CuAgHgI4 (P222): the biaxial strain in the (100) plane at which a target density is reached

It is to be determined at which biaxial strain in the (100) plane a density of 5.50 g/cm³ ± 0.01 g/cm³ is obtained for CuAgHgI4 (P222). PBE calculations are run in Quantum ESPRESSO 7.5 for this. No settings other than 0, +0.8, +1.6 and +2.4 % are accessible for the runs.

A starting run at +0.8 % yields 5.53 g/cm³. It is known that stretching a crystal usually lowers its density. With the current value too high, the search was therefore moved to +2.4 %, which gave 5.46 g/cm³. The linear estimate from the last two runs is about +1.49 %. At +1.6 %, the closest setting available, 5.50 g/cm³ is obtained. With this, the target of 5.50 g/cm³ is met within the tolerance, and the search is ended.